## Finding a given band gap among crystals of 5 elements

Which of 11 crystals of 5 elements comes to a band gap of 0.8 eV, give or take 0.1 eV? To find out, PBEsol calculations in CP2K 2026.2 are run for one candidate at a time.

Earlier calculations have already provided the volume per atom of every candidate, summarised in the table that follows.

| candidate | structure | volume per atom (Å³) |
|---|---|---|
| ScTaNbAlO8 | Cm | 12.751 |
| La3YTa2Nb2O16 | C2 | 13.266 |
| Al8In2SbAs4P5 | Cm | 23.555 |
| HfCdCuSnO6 | R3 | 12.230 |
| Hf2PdPtSiGe | Pmm2 | 18.600 |
| In6SbAsP2N2 | P3m1 | 23.985 |
| ZrSiGeSnO8 | Pm | 10.821 |
| Al2In2SbAsP2 | Pm | 26.063 |
| Ge3Sn2TeSe2S2 | Cm | 25.289 |
| TiSn3Te3SeS4 | Cm | 26.933 |
| Cd2SiGeAs3P | P1 | 24.190 |

Within crystals of 5 elements, previous results suggest that a larger volume per atom usually comes with a smaller band gap, so the volume per atom serves as a guide.

1. The crystal ScTaNbAlO8 comes first, and its band gap turns out to be 3.3 eV.
2. To bring the result down, a crystal with a larger volume per atom is needed, and Ge3Sn2TeSe2S2, with a volume per atom of 25.289 Å³, gives 0.4 eV.
3. The last two results, taken on a straight line, point to a volume per atom of about 23.560 Å³, so Al8In2SbAs4P5 is chosen, whose volume per atom of 23.555 Å³ is closest among those left. It gives 0.7 eV.

This meets the target of 0.8 eV within the tolerance, so this crystal is the match, after three runs.